We want the biaxial strain in the (0001) plane at which NaInSe2 (R-3m) has a mean nearest-neighbour distance of 2.796 Å, give or take 0.002 Å. The runs below use PBEsol in Quantum ESPRESSO. Only the following settings are available for the runs: -3.6, -2.4, -1.2 and 0 %.

The run at 0 % is the starting point, and it yields 2.821 Å. At this point the result is too high. The physics helps here: stretching a crystal usually moves its atoms apart. So -2.4 % is the sensible next step, and it returns 2.795 Å. That meets the target within the tolerance, and the search ends here.